A sequence of runs with PBE in VASP 6.6.1 is carried out to identify the biaxial strain in the (0001) plane at which the mean nearest-neighbour distance of Y2CdP2Br2 (R3m) equals 2.66 Å within 0.01 Å. The settings considered here are restricted to -1.5, -0.75, 0, +0.75 and +1.5 %.

The first run, at 0 %, yields 2.69 Å.

It is known that stretching a crystal usually moves its atoms apart. With the current value too high, the calculation was therefore repeated at -1.5 %, which yielded 2.66 Å. The result is therefore sufficiently close to the target of 2.66 Å, and no further runs were needed.